# Zr (hcp): finding the pressure that gives the wanted transverse speed of sound

At what pressure does the transverse speed of sound of Zr (hcp) reach 2.123 km/s, within 0.008 km/s? We answer this with PBEsol calculations in Quantum ESPRESSO. Pick from 0, 1.5, 3 and 4.5 GPa. Those are the only settings we can run.

First run: at 4.5 GPa, we get 2.011 km/s. Since the first setting was at the end of the list and gave a value that is too low, the remaining settings all lie on one side. We take 3 GPa. The result is 2.072 km/s. A straight line through the last two runs reaches the target at about 1.7 GPa. The nearest available setting is 1.5 GPa. It gives 2.122 km/s. That is within the tolerance, so the search stops here.